Among 11 crystals of space group Pnma, one with a shear modulus of 14.0 GPa (within 3.0 GPa) is sought. Candidates are calculated one after the other with PET-OMAD-S in UPET. The following table lists the previously calculated mean nearest-neighbour distance of each candidate.

```
candidate  mean nearest-neighbour distance (Å)
ZrO2                                    1.9905
Ta2C3                                   1.8267
LaGe                                    2.8950
ScPdSi                                  2.5650
HfFeSi                                  2.4390
BaH2                                    2.6330
ZrPtSi                                  2.5633
IrGe                                    2.4802
PtWSi                                   2.3908
LuScS3                                  2.5540
Sc2PbTe4                                2.9207
```

Previous results on crystals of space group Pnma were used as a guide. For these, a larger mean nearest-neighbour distance has mostly been accompanied by a lower shear modulus.

1. The first candidate is LuScS3, for which a shear modulus of 32.3 GPa is obtained.
2. Too high a value is obtained, so the search moves to a larger mean nearest-neighbour distance. BaH2, at 2.6330 Å, gives 15.0 GPa.

The result lies within tolerance, so this is the crystal being searched for.